### Sheets that contain sulfur: screening by electron affinity

This entry searches 15 sheets that contain sulfur for an electron affinity of 5.1 eV within 0.1 eV. Each candidate is calculated in turn with LDA in GPAW. The geometries were relaxed with PBEsol prior to these calculations.

The following values of band gap come from earlier calculations on the candidates.

| candidate | band gap (eV) |
|---|---|
| PtSnS4 | 1.1 |
| Sn3SO6 | 2.2 |
| Pb3SO6 | 2.6 |
| Sb2SeS2 | 0.8 |
| GaBiS3 | 1.3 |
| BiSb3S6 | 0.6 |
| Sb2S3 | 1.1 |
| InS | 1.9 |
| GeSnSb4S8 | 0.5 |
| ZrHfS4 | 1.0 |
| Hf2SeS3 | 0.7 |
| SnPHS3 | 2.0 |
| WS2 | 1.9 |
| ZrTiSeS2O3 | 0.4 |
| Zr2SeS3 | 0.6 |

Within sheets that contain sulfur, earlier data link a larger band gap with a smaller electron affinity in most cases. This guides the choice, and the rule is not applied beyond sheets that contain sulfur.

A first calculation for Zr2SeS3 yields 5.6 eV.

Too high: the search moves to a larger band gap, choosing PtSnS4 (1.1 eV). The result is 5.1 eV.

The value lies within the tolerance, so this crystal is the answer to the search.